### Share of Ga replaced by Al required for a given density in CaGa4O7 (C2/c)

The share of Ga replaced by Al giving a density of 4.210 g/cm³ ± 0.070 g/cm³ for CaGa4O7 (C2/c) is sought. Runs are made with PBE in the unnamed plane-wave code. Runs are possible only at the following settings: 0, 25, 50, 87.5 and 100 %.

A first run at 25 % gives 3.921 g/cm³.

Too low, but one run does not show which way to go. At 87.5 %, 3.011 g/cm³ is obtained.

A straight line through the last two runs reaches the target at about 5 %. The nearest available setting, 0 %, gives 4.250 g/cm³.

This meets the target of 4.210 g/cm³ within the tolerance. No further runs were made.